**A search over biaxial strain in the (0001) plane for a given Fermi velocity in Co3Ir (P-6m2)**

The aim here is a Fermi velocity of 2.967 ×10⁵ m/s for Co3Ir (P-6m2), accurate to 0.010 ×10⁵ m/s, and the setting to vary is the biaxial strain in the (0001) plane. All runs use revTPSS in VASP 6.6.1. For the structures themselves we relied on a previous relaxation with PBEsol. It is worth stating the constraint explicitly: the only settings available for runs are -2, -1, 0, +1 and +2 %.

Starting at 0 %, we find 2.894 ×10⁵ m/s.

The result lies below the target, and one run alone does not tell us the direction. At −1 % we get 2.963 ×10⁵ m/s.

The result is close enough to the target of 2.967 ×10⁵ m/s, and no further runs are needed.